For KScHf2O6 (Amm2), we look for the pressure that gives a lattice parameter b of 5.547 Å, accepting a deviation of 0.005 Å. The runs are done with VASP at the PBEsol level. For this question, only the settings 0, 2.5, 5 and 10 GPa are open to us in the runs.

We start at 2.5 GPa and obtain 5.615 Å.

Known from physics: pressure usually shortens the lattice parameters. With the current value too high, the search moves to 5 GPa and obtains 5.591 Å.

Drawing a straight line through the last two results, we expect the target near 9.6 GPa. The closest setting we can use is 10 GPa. It gives 5.547 Å.

With this, the target of 5.547 Å is met within the tolerance, and the search stops.

Below, the runs described in this section are listed in the order in which they were done.

| pressure (GPa) | b (Å) |
|---|---|
| 2.5 | 5.615 |
| 5 | 5.591 |
| 10 | 5.547 |